The biaxial strain in the (001) plane at which the density of Ba3ZrTi2O9 (Cmmm) attains 6.15 g/cm³, within 0.01 g/cm³, was located by means of PBE calculations in VASP. Runs are available at -2.4, -1.6, -0.8 and 0 % and at no other settings.

At 0 %, the initial run gave a value of 6.00 g/cm³.
It is known that stretching a crystal usually lowers its density. With the current value too low, the search moved to -1.6 %, where the result was 6.13 g/cm³.
The change was in the correct direction but insufficient, and we therefore proceeded to -2.4 %, which yielded 6.19 g/cm³.
Although the target of 6.15 g/cm³ is bracketed by the results for -2.4 % and -1.6 %, two neighbouring settings, neither lies within the tolerance, so the search stops without a match. The closest result is 6.13 g/cm³, obtained with -1.6 %. Interpolating linearly, the target would be reached at roughly -1.87 %.